Finding the pressure that gives HSeC2 (C2/c) a chosen lattice parameter a

We seek the pressure at which HSeC2 (C2/c) has a lattice parameter a of 22.59 Å, within 0.10 Å. The calculations use r2SCAN+D4 in the unnamed code. Only the following settings can be computed: 0, 2, 4, 6 and 8 GPa.

The search begins at 0 GPa. This gives 24.05 Å.

The value so far is too high. We know that pressure usually shortens the lattice parameters. The next setting is therefore 4 GPa. It gives 22.02 Å.

From the last two runs, a straight line gives about 2.9 GPa. We take 2 GPa, the nearest setting. It returns 22.59 Å.

This matches the target of 22.59 Å within the tolerance. The search ends after three runs.